At which biaxial strain in the (111) plane does the in-plane stress of BAs (zinc blende) reach 7.313 GPa, within 0.800 GPa? This is answered with PBE calculations in CP2K 2026.2. Runs are available only at -2.4, -1.2, +1.2 and +2.4 %.

The search begins at −1.2 %, with a result of −4.370 GPa. Current result: too low. Because more stretching needs more tensile stress, the search moves to +2.4 %. Result: 7.400 GPa. The result lies within tolerance. Total: two runs. Interpolating between the runs gives about +2.37 % for exactly 7.313 GPa.